Out of 9 crystals that contain hafnium, we want the one with an elastic constant C33 of 185.79 GPa, give or take 10.00 GPa. Each candidate gets its own PET-OMat-S run in UPET 0.3.1.

First, the formation energy of each candidate. These come from earlier calculations.

| candidate | structure | formation energy (eV/atom) |
|---|---|---|
| HfAlWC | P-6m2 | −0.4166 |
| ZrHfNbN3 | P3m1 | −1.5370 |
| Hf2CrN3 | I4/mmm | −1.3680 |
| Hf2AlCu | P4/mmm | −0.2341 |
| Zr3Hf2C5 | R-3m | −0.9503 |
| HfNbAlN3 | P3m1 | −1.2752 |
| GdHf2Ge2 | I4/mmm | −0.5862 |
| Hf4Tl3 | P6/mmm | 0.1974 |
| MgHfAs2 | I-42d | −0.4901 |

Here is a useful trend. Among crystals that contain hafnium, when the formation energy is higher, the elastic constant C33 is mostly lower. Earlier results show this. We follow it.

The first run is ZrHfNbN3, and it gives 363.57 GPa. That's above the target. We go for a higher formation energy: GdHf2Ge2, with −0.5862 eV/atom. Result: 181.74 GPa. That is within the tolerance of the target. So we have found it, after two runs.